## Selecting from crystals of space group Cmc2_1 that contain oxygen on the basis of density

Using CP2K at the PBE level, we calculate the density of 15 crystals of space group Cmc2_1 that contain oxygen one at a time until a value of 4.6 g/cm³, within 0.3 g/cm³, is found. The mean atomic mass, already known for every candidate, is listed below.

\begin{tabular}{lr}
\hline
candidate & mean atomic mass (u) \\
\hline
LaTaO4 & 63.98 \\
Ti2N2O & 27.95 \\
Hf2N2O & 80.20 \\
TaInO4 & 59.96 \\
TaTlO4 & 74.89 \\
TaAlO4 & 45.32 \\
TaGaO4 & 52.44 \\
ScTaO4 & 48.32 \\
La2Ti2O7 & 44.14 \\
ZrSiO4 & 30.55 \\
Ge2N2O & 37.85 \\
Li2GeO3 & 22.42 \\
TaBiO4 & 75.65 \\
Si2P2O & 26.82 \\
Si2N2O & 20.04 \\
\hline
\end{tabular}

The choice of candidates is guided by the observation, from earlier results for crystals of space group Cmc2_1 that contain oxygen, that a higher mean atomic mass tends to coincide with a higher density. TaBiO4 is calculated first and gives 8.8 g/cm³. With the value too high, a lower mean atomic mass is sought, and La2Ti2O7 (44.14 u) is selected. It returns 5.6 g/cm³. A linear estimate based on the two latest results gives a mean atomic mass of about 34.29 u. The closest remaining crystal, Ge2N2O (37.85 u), yields 4.4 g/cm³. This crystal therefore meets the criterion of 4.6 g/cm³, and the search concludes after three runs.